Which biaxial strain in the (010) plane gives GaInSbP (Pmm2) a density of 5.222 g/cm³? A deviation of up to 0.010 g/cm³ is accepted. The density is calculated with PET-MAD-S 1.6 in UPET. The available settings are -1.6, -0.8, 0, +0.8 and +1.6 %. No others can be computed.

A first calculation at 0 % gives 5.162 g/cm³.
The value so far is too low. Since stretching a crystal usually lowers its density, the next setting is −0.8 %. It gives 5.220 g/cm³.
That is within the tolerance, so no further run is needed. Total: two runs.